The aim here is to find the biaxial strain in the (0001) plane at which NiPd (R-3m) has a strain normal to the plane of 1.5 %, give or take 0.2 %. Each run uses WC in SIESTA 5.4.2. The available settings are limited to -2, -1, +1 and +2 %.

First up is -1 %, giving 0.7 %. -2 % comes next, because the value is too low and a crystal that is stretched in a plane usually gets thinner across it. This run gives 1.5 %. This is close enough to 1.5 %, and the search ends.